### Search over biaxial strain in the (100) plane for a chosen density of Zn5CdSe3S3 (Cm)

The question for this entry: at which biaxial strain in the (100) plane does the density of Zn5CdSe3S3 (Cm) reach 4.92 g/cm³, within 0.01 g/cm³? We answer it with Stillinger-Weber calculations in LAMMPS. The setup allows runs at -1.5, 0, +1.5 and +3 % and at nothing in between.

At +1.5 % the result is 4.74 g/cm³.

The value so far is too low. Since stretching a crystal usually lowers its density, the next setting to try is -1.5 %, which gives 4.91 g/cm³. This is within the tolerance, and the search is complete after two runs.